Which of 12 crystals that contain vanadium has a formation energy of -2.4916 eV/atom, within 0.0900 eV/atom, is determined by calculating the formation energy for one candidate at a time with PBE in SIESTA. Values of mean atomic mass, already known, are tabulated for the candidates below.

| candidate | mean atomic mass (u) |
|---|---|
| TiV2WO8 (C2/m) | 38 |
| YVCoAu (Amm2) | 99 |
| Zr2VZn3 (R-3m) | 72 |
| VPt2 (Immm) | 147 |
| VMoN2 (P-6m2) | 44 |
| Ti2NbVSi4 (Pmmm) | 44 |
| NbVO5 (Pmn2_1) | 32 |
| HfTiV2O8 (P2) | 38 |
| Mg2VBiN4 (I-4m2) | 46 |
| VNiF (R3m) | 43 |
| ZrVC2 (R-3m) | 42 |
| TiV4RuW2O20 (Pm) | 37 |

The choice is guided by earlier results for crystals that contain vanadium, in which a higher mean atomic mass mostly came with a higher formation energy. Calculation of the first candidate, Mg2VBiN4, yields -0.3366 eV/atom. With the result too high, NbVO5 is calculated next, as its mean atomic mass of 32 u is lower. The value obtained is -2.5031 eV/atom. This crystal is therefore the one sought, and the search ends after two runs.